Which biaxial strain in the (001) plane gives Li2AlNiO4 (C2/m) the wanted density

At what biaxial strain in the (001) plane does the density of Li2AlNiO4 (C2/m) reach 4.25 g/cm³, within 0.01 g/cm³? Calculations with PBEsol in VASP answer the question. The calculations could be run only at -1.5, -0.75, 0, +0.75 and +1.5 %.

The search begins at 0 %, which gives 4.17 g/cm³. The value stands too low at this point. Because stretching a crystal usually lowers its density, the right move is clear. The search goes to -0.75 %. There it finds 4.21 g/cm³. Drawing a straight line through the last two results points to about -1.50 %. The closest setting we can use is -1.5 %. It gives 4.25 g/cm³. This result is close enough to the target of 4.25 g/cm³. The search is over after three runs.